**Searching films that contain bismuth for a chosen surface energy**

Using SevenNet-l3i5 in SevenNet 0.13.0, we calculate the surface energy of 13 films that contain bismuth one at a time until one reaches 0.235 J/m², within 0.030 J/m².

As a starting point, the following table gives the mean nearest-neighbour distance of each candidate, taken from earlier calculations.

<table>
<tr><th>candidate</th><th>crystal structure</th><th>film</th><th>mean nearest-neighbour distance (Å)</th></tr>
<tr><td>DyPtBi(110)</td><td>half-Heusler</td><td>4.7 Å</td><td>2.803</td></tr>
<tr><td>AuBiO3(010)</td><td>Ama2</td><td>19.8 Å</td><td>2.076</td></tr>
<tr><td>AlBiO3(11-20)</td><td>R3c</td><td>8.1 Å</td><td>1.932</td></tr>
<tr><td>La2BiO2(100)</td><td>I4/mmm</td><td>8.2 Å</td><td>2.453</td></tr>
<tr><td>PbBi(110)</td><td>P4/mmm</td><td>12.2 Å</td><td>3.382</td></tr>
<tr><td>PdBi2(001)</td><td>C2/m</td><td>16.8 Å</td><td>2.832</td></tr>
<tr><td>TiCoBi(110)</td><td>half-Heusler</td><td>8.4 Å</td><td>2.471</td></tr>
<tr><td>Bi2O3(100)</td><td>P2_1/c</td><td>10.8 Å</td><td>2.191</td></tr>
<tr><td>Ni3Bi4(001)</td><td>C2/m</td><td>16.6 Å</td><td>2.669</td></tr>
<tr><td>Bi2SeO2(101)</td><td>I4/mmm</td><td>7.4 Å</td><td>2.349</td></tr>
<tr><td>Bi4PClO4(010)</td><td>C2/m</td><td>5.8 Å</td><td>2.332</td></tr>
<tr><td>NaBi(101)</td><td>P4/mmm</td><td>11.3 Å</td><td>3.262</td></tr>
<tr><td>Li2NbBiO6(11-20)</td><td>R-3</td><td>5.2 Å</td><td>1.966</td></tr>
</table>

Earlier results give a useful pointer here: among films that contain bismuth, those with a larger mean nearest-neighbour distance tend, in most cases, to have a lower surface energy.

The search starts with PdBi2(001), whose surface energy is found to be 0.266 J/m². Since the value is too high, we move to a crystal with a larger mean nearest-neighbour distance, namely NaBi(101) at 3.262 Å. Its result is 0.211 J/m². The search thus ends with this crystal, which matches the target of 0.235 J/m² within the tolerance. In total it took two runs.